Goal: a maximum zone-centre phonon frequency without LO shift of 296 cm⁻¹, with a tolerance of 20 cm⁻¹. Candidates: 12 crystals of space group Pnnm. Method: SevenNet-l3i5 in SevenNet 0.13.0, one crystal per run. Below, the volume per atom of each candidate, taken from earlier calculations.

```
candidate  volume per atom (Å³)
AuPtGe2                  18.810
La4Te3N2                 30.601
MnCrSb2                  20.028
GeC                      12.886
La4N2O3                  17.663
La4Se3N2                 26.333
RuAs2                    17.253
LiPtGe2                  16.281
NiPtSn2                  19.344
FeSe2                    16.719
SiC                      11.002
CuAuSn2                  21.641
```

For crystals of space group Pnnm, a larger volume per atom has mostly come with a lower maximum zone-centre phonon frequency without LO shift in earlier results, and the choice uses this. The first candidate is SiC. Its maximum zone-centre phonon frequency without LO shift comes out as 821 cm⁻¹. Above target, so MnCrSb2 is chosen for its larger volume per atom of 20.028 Å³. It yields 202 cm⁻¹. Linear estimate from the last two results: a volume per atom near 18.657 Å³. Of the remaining candidates, AuPtGe2, at 18.810 Å³, comes nearest. Result: 212 cm⁻¹. Below target, so RuAs2 is chosen for its smaller volume per atom of 17.253 Å³. It yields 293 cm⁻¹. RuAs2 meets the target with 293 cm⁻¹, after four runs.